# Screening crystals of two elements for a target formation energy

This search looks for a crystal with a formation energy of −2.64 eV/atom, within 0.10 eV/atom, among 11 crystals of two elements. Each candidate is calculated separately with RPBE as implemented in SIESTA 5.4.2. The table below lists the mean nearest-neighbour distance of each candidate, taken from earlier calculations.

```
candidate	structure	mean nearest-neighbour distance (Å)
NbMo7	C2/m	2.76
ZrC	zinc blende	2.22
Ru3Mo2	R-3m	2.75
GaAs	wurtzite	2.53
Al2Co	Fddd	2.44
HfO2	P4_2/mnm	2.11
AlN	wurtzite	1.91
SiO2	I-42d	1.64
Au2O3	Fdd2	2.03
TaCu	CsCl type	2.72
Ti2P	P-62m	2.55
```

Among crystals of two elements, a larger mean nearest-neighbour distance has in earlier results mostly gone with a higher formation energy, and the choice is made accordingly. Starting with GaAs, the calculated formation energy is −0.37 eV/atom. As the result lies above the target, AlN is chosen next for its smaller mean nearest-neighbour distance of 1.91 Å. It yields −1.41 eV/atom. This is above the target, so a crystal with a smaller mean nearest-neighbour distance is taken next: SiO2, with a mean nearest-neighbour distance of 1.64 Å. It gives −2.60 eV/atom. This lies within the tolerance, which identifies this crystal as the one sought.